### Tuning the band gap of TiSiO4 (C2/m) by strain along [010] under uniaxial stress

At which strain along [010] under uniaxial stress does the band gap of TiSiO4 (C2/m) come to 2.425 eV, within 0.010 eV? We answer this with calculations using PBE in CP2K 2026.2. Before these calculations, we relax the crystal structures with r2SCAN. The setup permits runs at -1.5, 0, +1.5 and +3 %. No intermediate or further settings enter the calculation.

At 0 %, the first calculation yields 2.516 eV.
Too high. A single run gives no direction, so we add a run at +1.5 %, which yields 2.460 eV.
A straight line through the last two runs reaches the target at about +2.4 %. The nearest available setting is +3 %, and it gives 2.396 eV.
No setting meets the tolerance. The results for +1.5 % and +3 %, which are neighbours, bracket the target of 2.425 eV. We report +3 %, with 2.396 eV, as the closest, and linear interpolation places the target near +2.3 %.